Search over number of layers for a target band gap of MoS2 (R3m)

For MoS2 (R3m), the question was at which number of layers its band gap would equal 1.95 eV, within 0.01 eV. It was answered with non-SCC DFTB+LJ calculations run in DFTB+. Before these calculations, all structures were relaxed with PBE+D3(BJ). The calculations could be set up only at the following settings: 1, 2, 3 and 5 layers.

The first calculation was done at 5 layers and gave 1.84 eV. Because the first run had already used an extreme setting and its value was too low, the search could only move in one direction. The next run used 2 layers, which gave 1.95 eV. That value was close enough to 1.95 eV, and the search stopped there, having taken two runs.